### Density of SrNi2Ge2 (I4/mmm) as a function of pressure

This search finds the pressure that brings the density of SrNi2Ge2 (I4/mmm) to 6.92 g/cm³, with a tolerance of 0.03 g/cm³. All runs were done with SevenNet-0 in SevenNet 0.13.0. For this question, the choice is limited to 0, 3, 6 and 9 GPa, since those are the only settings at which runs are possible.

We start at 0 GPa. This gives 6.42 g/cm³. The current value is too low, and pressure raises the density. This points to 3 GPa as the next setting. The run gives 6.71 g/cm³. A straight line through the last two runs reaches the target at about 5.2 GPa. The nearest available setting is 6 GPa, which gives 6.93 g/cm³. That meets the target within the tolerance, which ends the search after three runs.